At what strain along [0001] under uniaxial stress does the volume per atom of Mg4Zn3O7 (R-3m) come to 9.63 Å³, within 0.01 Å³? To find out, calculations were run with PBEsol in VASP 6.6.1. Calculations are available only at the settings 0, +0.75, +1.5 and +2.25 %.

Starting at 0 %, the calculation produces 9.51 Å³.

At this stage the value was too low. It is known that stretching a crystal usually gives it more volume. The search therefore turned to +0.75 %, and the result was 9.55 Å³.

A straight line fitted to the previous two runs crosses the target at about +2.25 %. The next calculation uses the closest available setting, +2.25 %, and yields 9.63 Å³.

This is close enough to the target of 9.63 Å³, and the search stops.